Target: a lattice parameter a of 4.8993 Å for Si3Ge5 (P-43m), within 0.0400 Å, to be reached by adjusting the share of Si replaced by C. Runs use PBE in VASP 6.6.1. We can run at 0, 33.3, 66.7 and 100 %, nothing in between.

Starting at 0 %: 5.6352 Å. The first run used an extreme setting and gave a value that is too high, so only settings on one side remain. Next is 33.3 %, which gives 5.3993 Å.

The last step went the right way but not far enough, so the next run is at 100 %, further on. It gives 4.9093 Å. Close enough to 4.8993 Å, and the search stops here.